Screening point defects in crystals that contain zinc for a target substitution energy

We look for a crystal with a substitution energy of 7.4 eV, within 0.3 eV, among 12 point defects in crystals that contain zinc. Each candidate is calculated separately with PBEsol, using the unnamed plane-wave code. The table below gives the change in volume per atom of each candidate, taken from earlier calculations.

```
candidate   crystal structure                      defect  change in volume (%)
MgZn5O6                  P3m1  Ga-doped, cell of 36 atoms                  0.69
TiZnO3                    R3c  Bi-doped, cell of 40 atoms                  3.39
Zn2GeSnAs4                I-4  Si-doped, cell of 40 atoms                 -1.73
ZnGa2O4                spinel  Co-doped, cell of 28 atoms                 -1.31
ZnTe                 wurtzite  Ta-doped, cell of 36 atoms                  1.41
ZnSe                 wurtzite  Pb-doped, cell of 36 atoms                  3.19
MgZn4O5                I4/mmm  Cu-doped, cell of 50 atoms                 -0.08
Zn2BiSbO6                 R-3  Se-doped, cell of 30 atoms                  4.85
Mg2ZnO3                 P-3m1  Bi-doped, cell of 48 atoms                  4.93
ZnCu2GeTe4                I-4  Cd-doped, cell of 32 atoms                  1.35
ZnCu2GeSe4              I-42m  As-doped, cell of 32 atoms                 -0.18
BaZnPdSb2              P4/nmm  Bi-doped, cell of 30 atoms                  0.66
```

The search is guided by a trend seen in earlier results for point defects in crystals that contain zinc, where a larger change in volume per atom mostly comes with a higher substitution energy. The first candidate is Cd-doped ZnCu2GeTe4, and its substitution energy comes out as 0.2 eV. The result lies below the target, so the next choice is Bi-doped Mg2ZnO3, with a larger change in volume per atom of 4.93 %. This gives 7.6 eV. This crystal meets the requirement, and the search is complete after two runs.